Target: a density of states near the Fermi level of 0.60 states/eV per atom (tolerance 0.01 states/eV per atom) for ZrHfCo4Si4 (C2/m), adjusted through the biaxial strain in the (100) plane. Method: PBE, Quantum ESPRESSO. Within this data set, the setting takes the values -0.75, 0, +0.75 and +1.5 % only.

The initial calculation at 0 % yields 0.53 states/eV per atom.

The result lies below the target. A second run at +0.75 %, needed to establish the direction, gives 0.57 states/eV per atom.

From a straight line through the previous two runs, the target is expected at about +1.31 %. The next run was therefore made at +1.5 % and gives 0.60 states/eV per atom.

This value lies within the tolerance of the target, and the search stops here.